**Search among crystals of space group R3m for a target band gap**

This search goes through 12 crystals of space group R3m to find a band gap of 2.59 eV within 0.10 eV. The calculations use PBE0@PBE in GPAW, one candidate at a time. The geometries used here come from an earlier relaxation with r2SCAN.

The mean atomic mass is available for all candidates and appears in the following table.

\begin{tabular}{lr}
\hline
candidate & mean atomic mass (u) \\
\hline
MgHgS2 & 72.3 \\
BeHgS2 & 68.4 \\
Ga2AsP & 61.3 \\
Al4Cd2S7O & 40.9 \\
Zn3CdSe3S & 72.2 \\
KPO3 & 23.6 \\
GeSnSeS & 75.6 \\
Al2AsP & 40.0 \\
KNbSe3 & 73.8 \\
ZnHgS2 & 82.5 \\
Al2SbP & 51.7 \\
AlBiO3 & 56.8 \\
\hline
\end{tabular}

Among crystals of space group R3m, a higher mean atomic mass mostly goes with a smaller band gap. This is known from earlier results. We use it to choose the next candidate.

For KNbSe3, the first candidate, the band gap is 1.72 eV. Too low a result calls for a lower mean atomic mass. The candidate Ga2AsP, at 61.3 u, gives 2.51 eV. This crystal meets the target within the tolerance. The search is complete.